### Identification of a crystal of prescribed minimum direct gap among crystals of space group C2/m

Calculations with r2SCAN+D3(BJ)-ATM in the unnamed code were performed for one candidate at a time, in order to identify among 10 crystals of space group C2/m one whose minimum direct gap is 4.2 eV, within 0.2 eV.

Values of the formation energy, obtained in earlier calculations, are available for all candidates and are listed below.

```
candidate   formation energy (eV/atom)
Ba2TaBiO6                        -2.81
Zr3Se4S2                         -1.68
GaInAu2O4                        -1.24
Ca2Ge3O8                         -2.41
H4C9SN2                           0.08
Y2ScInN4                         -1.54
CuBiCl4                          -0.91
CuAsCl4                          -0.64
SrCa4O5                          -3.21
ScIn2Cu3O6                       -1.74
```

In the search, use was made of the tendency, seen in earlier results for crystals of space group C2/m, of a higher formation energy to go mostly with a smaller minimum direct gap.

First, GaInAu2O4 was calculated, yielding a minimum direct gap of 0.5 eV. Too low a result led to the choice of a crystal with a lower formation energy, namely SrCa4O5 (-3.21 eV/atom), which yielded 4.3 eV. Since the result corresponds to the target of 4.2 eV, this crystal was taken as the one sought.